## Screening crystals of three elements for a desired basal-plane phonon-limited resistivity at 300 K

This search covers 15 crystals of three elements. The target is a basal-plane phonon-limited resistivity at 300 K of 46.42 μΩ cm, within 2.00 μΩ cm, calculated with PBEsol in the unnamed plane-wave code for one candidate at a time. Earlier calculations give the Drude plasma energy of each candidate, listed below.

```
candidate	structure	Drude plasma energy (eV)
CaAl2Si2	P-3m1	2.397
ZrTiC2	P4/mmm	3.354
BaMgGa3	I-4m2	3.979
VWN2	P-6m2	5.417
ZrTiGe2	R-3m	2.278
Al2CuRh3	P4/mmm	4.946
Sc2GeTe	R-3m	2.761
ZrVC2	P-6m2	3.586
HfTi2N3	I4/mmm	6.709
NbIrRu2	P4/mmm	7.368
NbVC2	R-3m	5.425
AlRh2W	P4/mmm	5.274
Ta2WMo3	P4/mmm	7.245
YNi2P2	I4/mmm	4.186
Y3Mg2Sn	P-3m1	2.489
```

Previous calculations on crystals of three elements show a tendency for the basal-plane phonon-limited resistivity at 300 K to be lower when the Drude plasma energy is higher, and this informs the selection. For the first candidate, Al2CuRh3, the basal-plane phonon-limited resistivity at 300 K is found to be 7.75 μΩ cm. The result falls short of the target, so the search turns to a lower Drude plasma energy. With ZrTiGe2, whose Drude plasma energy is 2.278 eV, the value is 48.33 μΩ cm. This matches the target of 46.42 μΩ cm within the tolerance, so the search is complete.